### Finding the right strain along [11-20] under uniaxial stress for a target mean nearest-neighbour distance of ZnO (wurtzite)

At what strain along [11-20] under uniaxial stress is the mean nearest-neighbour distance of ZnO (wurtzite) equal to 2.0081 Å, within 0.0005 Å? We settle this with PBE calculations in CP2K. In this set of calculations, runs are possible at -2, -1, 0, +1 and +2 % and nowhere in between.

A first run at 0 % comes out at 2.0071 Å.

So far the result is too low. We know that stretching a crystal usually moves its atoms apart. That points us to +1 %, and this run gives 2.0095 Å. There is no setting that meets the target. It lies between the results for 0 % and +1 %, and neither is close enough. We keep 0 % as the closest, with 2.0071 Å, and note that a linear interpolation gives about +0.4 % for 2.0081 Å.